Among 9 crystals of three elements, we search for one with a maximum zone-centre phonon frequency without LO shift of 247.1 cm⁻¹ within 30.0 cm⁻¹, calculating each candidate separately with PBEsol in VASP 6.6.1.

Earlier calculations give the following values of mean nearest-neighbour distance for the candidates.

```
candidate              mean nearest-neighbour distance (Å)
HfCo3C (Pm-3m)                                      2.0484
AlCuRu (half-Heusler)                               2.4291
Ba3SeS2 (P-3m1)                                     3.1894
Ta3NbC4 (P4/mmm)                                    2.2129
Ag2BC2 (I4/mmm)                                     1.7641
HfTiC2 (P4/nmm)                                     2.1597
Al4BSb5 (Imm2)                                      2.5161
VTl3Se4 (I-43m)                                     2.5954
Hf2SnO6 (C222)                                      1.9305
```

The choice was guided by earlier results for crystals of three elements, among which those with a larger mean nearest-neighbour distance mostly have a lower maximum zone-centre phonon frequency without LO shift.

The first calculation, for Hf2SnO6, gives 952.4 cm⁻¹.

The result is above the target, so we choose a crystal with a larger mean nearest-neighbour distance, namely VTl3Se4 (2.5954 Å). It gives 373.7 cm⁻¹.

Since the value is too high, the next candidate is Ba3SeS2, with a larger mean nearest-neighbour distance of 3.1894 Å. Its result is 226.9 cm⁻¹.

This is within the tolerance, and the search ended after three runs with this crystal.